Step by step: choosing the pressure for a wanted lattice parameter c in GaBAsN (P-6m2)

In this example, the question is at which pressure the lattice parameter c of GaBAsN (P-6m2) reaches 6.8900 Å, within 0.0300 Å. To answer it, we run calculations with PBE+D3(BJ) in Quantum ESPRESSO. In this tutorial, the only settings we can run are 0, 0.5, 1, 1.5 and 2 GPa.

Starting at 0 GPa, the result is 7.3282 Å. So far the value is too high. Since pressure usually shortens the lattice parameters, the next setting should lie on the side this points to, so we try 1 GPa. It gives 7.0159 Å. Next, we draw a straight line through the last two points. It meets the target near 1.40 GPa, so we run at 1.5 GPa, the closest setting, and get 6.8880 Å. Since this lies within the tolerance, no further runs are needed.

Here is a summary of all the runs, arranged in the order in which they were performed.

```
pressure (GPa)   c (Å)
0               7.3282
1               7.0159
1.5             6.8880
```